### Reaching a target density in ZrHfN2O (Cm) by adjusting the share of O replaced by S

This section asks what share of O replaced by S brings the density of ZrHfN2O (Cm) to 8.373 g/cm³. A tolerance of 0.070 g/cm³ applies, and the calculations use PBEsol in VASP 6.6.1. The accessible settings are limited to 0, 33.3, 66.7 and 100 %.

The search begins at 100 %, which yields 7.949 g/cm³. The first run used an extreme setting, and its value was too low. Only settings on one side therefore remain. The next run uses 33.3 %. It gives 8.507 g/cm³. The results at 33.3 % and 100 % bracket the target. A run at 66.7 %, which lies between them, gives 8.178 g/cm³. The search ends without a setting inside the tolerance. The target of 8.373 g/cm³ falls between the results for the adjacent settings 33.3 % and 66.7 %. The better of these is 33.3 %, which gives 8.507 g/cm³. Interpolating linearly between them gives roughly 47 %.